**Picking one of the crystals of space group P4_2/mmc by its density**

Here is our question. Which of 15 crystals of space group P4_2/mmc has a density of 4.687 g/cm³, within 0.200 g/cm³? We calculate the density for one candidate at a time, using PBE in the unnamed code.

Each candidate has a known mean atomic mass. The following table lists them.

| candidate | mean atomic mass (u) |
|---|---|
| Os2W | 188 |
| BeGe2 | 51 |
| P2C | 25 |
| Si2Se | 45 |
| Se | 79 |
| As2Te | 92 |
| AlO | 21 |
| AlGaN | 37 |
| I | 127 |
| Ge | 73 |
| As | 75 |
| Al2O | 23 |
| KCl | 37 |
| P | 31 |
| WGe | 128 |

We can use earlier results for crystals of space group P4_2/mmc. In these, a higher mean atomic mass usually comes with a higher density. So the mean atomic mass helps us choose.

The first candidate is KCl. Its density comes out as 1.450 g/cm³. The value lies below the target. The next candidate should have a higher mean atomic mass. As has 75 u, and it gives 2.533 g/cm³. The result is below what we want. We turn to As2Te, which has a higher mean atomic mass of 92 u. Its calculation gives 5.436 g/cm³. A straight line through the last two results puts the target at a mean atomic mass of about 88 u. Of the remaining candidates, Se comes nearest (79 u), and it gives 4.657 g/cm³. The result for Se is 4.657 g/cm³. That lies within the tolerance. The search ends here.